## Picking a crystal by its minimum direct gap from crystals that contain sulfur

Which of 13 crystals that contain sulfur has a minimum direct gap of 2.161 eV, within 0.070 eV? The minimum direct gap is calculated with MS2 in GPAW, one candidate at a time. Structures were relaxed beforehand with r2SCAN.

Already available for every candidate is its mean atomic mass:

| candidate | mean atomic mass (u) |
|---|---|
| Tl2SnBiAsS6 (P3) | 91 |
| AuCSN (R3m) | 64 |
| InTlS2 (I4/mcm) | 96 |
| SiS2 (I-42d) | 31 |
| Zn3TeS2 (I-4m2) | 65 |
| FeS2 (Pnnm) | 40 |
| PtS (P4_2/mmc) | 114 |
| CsAu3S2 (P-3m1) | 131 |
| Cd2TeS (Cm) | 96 |
| Cd3TeS2 (Cmc2_1) | 88 |
| AlGaAg2S4 (I-4) | 55 |
| LiInS2 (I4_1/amd) | 46 |
| Rb4TeS (R-3m) | 84 |

Guide for the choice: in earlier results for crystals that contain sulfur, the minimum direct gap was mostly smaller where the mean atomic mass was higher.

Starting with Cd3TeS2, the minimum direct gap comes out at 1.269 eV.

Below the target. Next is AlGaAg2S4, whose mean atomic mass is lower at 55 u, with a result of 1.867 eV.

From the last two results, a linear estimate puts the target near a mean atomic mass of 39 u. The next candidate is therefore FeS2, with 40 u. It gives 2.131 eV.

That is the crystal sought. Search complete after three runs.